We determine at what share of Pb replaced by Sb the density of MnCo2Pb (Heusler) comes to 10.185 g/cm³ within a tolerance of 0.100 g/cm³. The calculations are carried out with SevenNet-0 in SevenNet 0.13.0. The setup permits computations at 0, 25, 50, 75 and 100 %, and no further settings are included in the series.

The search opens with a run at 75 %, which gives 9.574 g/cm³. This value is too low, and since a single run does not show which way to go, a second run is made at 25 %. It gives 10.631 g/cm³. Fitting a straight line to the last two results suggests a setting of about 46 %. The run at 50 %, which is closest to this estimate, gives 10.135 g/cm³. That is close enough to the target, so the search stops at this point, having taken three runs.

For reference, all runs are summarized below in the order in which they were made.

\begin{tabular}{lr}
\hline
share replaced (\%) & density (g/cm³) \\
\hline
75 & 9.574 \\
25 & 10.631 \\
50 & 10.135 \\
\hline
\end{tabular}